Search among crystals with the antifluorite structure for a target maximum zone-centre phonon frequency without LO shift

The task is to find, among 16 crystals with the antifluorite structure, one with a maximum zone-centre phonon frequency without LO shift of 270 cm⁻¹ within 10 cm⁻¹. The maximum zone-centre phonon frequency without LO shift is calculated with r2SCAN in GPAW 26.7.0, candidate by candidate. For each candidate, the mean nearest-neighbour distance from earlier calculations is listed below.

| candidate | mean nearest-neighbour distance (Å) |
|---|---|
| In2Pb | 3.161 |
| Li2Se | 2.601 |
| Al2Cu | 2.486 |
| Ag2Pb | 2.876 |
| Be2Si | 2.291 |
| Cd2Si | 2.776 |
| Mg2Ge | 2.760 |
| In2Ni | 2.666 |
| Cd2Pb | 3.035 |
| V2Co | 2.393 |
| Mg2Pb | 2.956 |
| Al2Ir | 2.538 |
| In2Ge | 2.949 |
| Al2Au | 2.607 |
| Li2Te | 2.827 |
| Ga2Pt | 2.570 |

Earlier results for crystals with the antifluorite structure show that those with a larger mean nearest-neighbour distance mostly have a lower maximum zone-centre phonon frequency without LO shift. This guides the choice. We start with In2Ge. Its maximum zone-centre phonon frequency without LO shift comes out as 115 cm⁻¹. The result is below the target, so the next candidate has a smaller mean nearest-neighbour distance. Li2Se, at 2.601 Å, gives 348 cm⁻¹. A straight line through the last two results meets the target at a mean nearest-neighbour distance of about 2.717 Å, so we calculate Mg2Ge, the nearest remaining at 2.760 Å, and get 260 cm⁻¹. That matches the target of 270 cm⁻¹, so this crystal is the one sought. The search ends after three runs.